We want to find the pressure at which NbRu3O8 (Cmmm) has a volume per atom of 11.016 Å³, to within 0.020 Å³, using PET-OMat-S in UPET 0.3.1. The settings open to us are 0, 2, 4 and 6 GPa, and no runs are possible in between.

The search begins at 0 GPa, where the value is 11.054 Å³.

Our current value is too high. Physics points the way here: pressure lowers the volume per atom. Following that, we moved to 2 GPa and obtained 10.965 Å³. The target of 11.016 Å³ lies between the results for 0 GPa and 2 GPa, two neighbouring settings, and neither is close enough to count. The search therefore ends with 0 GPa as the closest setting, at 11.054 Å³. Linear interpolation between the two results suggests the target would be reached at about 0.9 GPa.